Choice of pressure for a target lattice parameter a in Ni3Cu3Sn2 (R3m)

We look for the pressure at which Ni3Cu3Sn2 (R3m) has a lattice parameter a of 4.097 Å, within 0.008 Å. The runs use PET-OMat-S in UPET 0.3.1. The set of settings for which results can be obtained is limited to 0, 5, 10 and 20 GPa.

At 0 GPa, the first run yields 4.251 Å. The last result is too high, and pressure usually shortens the lattice parameters. Accordingly, 10 GPa is tried next. It yields 4.164 Å. A line through the last two points meets the target at about 17.7 GPa. The run at 20 GPa, the nearest setting, yields 4.099 Å. The deviation from the target 4.097 Å is within the tolerance. The search ends here.